## Search over biaxial strain in the (100) plane for a specified density of AlTlSe2 (I4/mcm)

Target for this series: a density of 6.626 g/cm³ for AlTlSe2 (I4/mcm), within 0.009 g/cm³, by adjusting the biaxial strain in the (100) plane. Calculations are done with LDA in GPAW. It should be recorded that runs were possible at 0, +0.75, +1.5 and +2.25 % and at no other settings.

At 0 %, the result was 6.689 g/cm³.

It is known that stretching a crystal usually lowers its density. As the present value is too high, the search moved to +0.75 %, which gave 6.629 g/cm³. This result falls within the accepted tolerance around the target of 6.626 g/cm³. No further setting was tested.